The question for Si (diamond) is at which biaxial strain in the (110) plane its mean nearest-neighbour distance reaches 2.32 Å, within 0.01 Å. We answer it with LDA calculations in GPAW. The available settings are -3, -1.5, 0, +1.5 and +3 %, and any answer must come from this list.

At 0 %, the starting point, the result is 2.34 Å.

Our current value was too high. Physics helps here: stretching a crystal usually moves its atoms apart. That fixes the side of the next setting, -3 %, and the run there gave 2.30 Å.

Taking a straight line through the last two runs, we expect the target near -1.5 %. The run at -1.5 %, the nearest setting available, gives 2.32 Å.

This result is inside the tolerance, so the search is complete.